It is asked at which strain along [010] under uniaxial stress the volume per atom of LiSbS2 (C2/c) reaches 19.84 Å³, within 0.02 Å³. The question is answered by calculations with PBEsol in GPAW. The settings open to calculation are restricted to -0.8, 0, +0.8 and +1.6 %.

At 0 %, the first run yields 19.74 Å³.

The value obtained so far is too low. Since stretching a crystal usually gives it more volume, the next run is made at +0.8 %, which gives 19.85 Å³.

The target of 19.84 Å³ is reached at +0.8 %, where 19.85 Å³ is found, and the search is concluded after two runs.